## Finding the pressure that gives Ba2LaTaO6 (Pmm2) a chosen density

I tried to determine the pressure at which Ba2LaTaO6 (Pmm2) reaches a density of 6.14 g/cm³, allowing a deviation of 0.04 g/cm³. All runs were done with PET-OMat-S in UPET 0.3.1. I could only run the calculations at 0, 2, 4 and 8 GPa.

For a starting point I chose 2 GPa. This gave 6.32 g/cm³.

The value so far was too high. Since pressure raises the density, I moved to 0 GPa, which gave 6.13 g/cm³.

The result is within the tolerance, which ended the search after two runs.

From an interpolation between the runs, 6.14 g/cm³ itself would be reached at about 0.11 GPa.